Task: find the shear strain ε_xy at which the energy above the undeformed crystal of Li2S (antifluorite) reaches 0.8 meV/atom, within 0.1 meV/atom. Calculations with PBEsol in the unnamed plane-wave code answer this. Permitted settings for the runs are +0.29, +0.57, +0.86, +1.14, +1.43, +1.71 and +2 %. Intermediate values are not available.

At +2 %, the result is 2.6 meV/atom. The current value is too high, and the energy rises as the crystal is deformed further. The search therefore moves to +1.43 %. The result there is 1.3 meV/atom. Not far enough yet. A run further on, at +1.14 %, gives 0.8 meV/atom. This meets the target: +1.14 % gives 0.8 meV/atom, after three runs.